## Strain normal to the plane of Cd3SeS2 (P3m1) as a function of biaxial strain in the (0001) plane

At which biaxial strain in the (0001) plane does the strain normal to the plane of Cd3SeS2 (P3m1) come to 0.8 %? The answer is found by calculations with Stillinger-Weber in LAMMPS. A deviation of up to 0.1 % is accepted. The available settings are limited to -1.5, -0.75, +0.75 and +1.5 %.

At +1.5 %, the first run gives -0.8 %. The value so far is too low. Since a crystal that is stretched in a plane usually gets thinner across it, the next setting is taken from the side this points to. That setting is -0.75 %. It gives 0.4 %.

The last two results define a straight line. This line meets the target at about -1.50 %. The next run uses the nearest setting, -1.5 %, and gives 0.8 %. The result matches the target of 0.8 % within the tolerance. No further runs are needed.

The table that follows gives all runs in the sequence in which they were carried out.

```
strain (%),normal strain (%)
1.5,-0.8
-0.75,0.4
-1.5,0.8
```